For AlGa2As2P (Imm2), the aim is to find the strain along [001] under uniaxial stress at which the band gap comes to 0.75 eV, within 0.01 eV, using LDA calculations in GPAW with local orbitals. Structural relaxation had already been done with PBE, and the calculations use those structures. Within this work, runs are possible at -1.2, 0, +1.2 and +2.4 % and at no other settings.

A first run is made at 0 % and gives 0.89 eV. One run does not reveal in which direction a lower value lies, so a second run is made at +1.2 %. The result is 0.83 eV. According to a linear estimate from the last two runs, the target lies near +2.8 %. The closest available setting, +2.4 %, gives 0.75 eV. Here the tolerance is met, and the search stops after three runs in total.